## Search for a specified longitudinal speed of sound among crystals that contain selenium

Which of 12 crystals that contain selenium has a longitudinal speed of sound of 4.297 km/s, to within 0.100 km/s? To answer this, the longitudinal speed of sound is calculated for individual candidates in turn, using PBE in CP2K 2026.2.

Earlier calculations provide the volume per atom for each candidate. These values are given in the following table.

| candidate | structure | volume per atom (Å³) |
|---|---|---|
| Ge2TeSe | R-3m | 25.1 |
| Li2AlInSe4 | I-4 | 25.5 |
| ZrSeO | P4/nmm | 15.3 |
| CdSe | rock salt | 24.0 |
| WSe3 | P6/mmm | 32.9 |
| Sn2TeSe | R-3m | 30.6 |
| SnPb6Se7 | R-3 | 29.7 |
| Sr2TeSe | P4/mmm | 34.9 |
| Zn2SeS | P3m1 | 22.0 |
| Cd3Te2Se | P3m1 | 34.3 |
| SrZrSeO2 | P4/mmm | 19.4 |
| Pb2TeSe | R-3m | 32.6 |

Previous results for crystals that contain selenium suggest that a larger volume per atom is mostly accompanied by a lower longitudinal speed of sound. The next candidate is chosen on this basis. Starting with Sr2TeSe, the calculation yields a longitudinal speed of sound of 3.933 km/s. The result lies below the target, so WSe3 is taken next because of its smaller volume per atom of 32.9 Å³. It gives 4.255 km/s. After two runs, WSe3 is found to meet the target, with 4.255 km/s.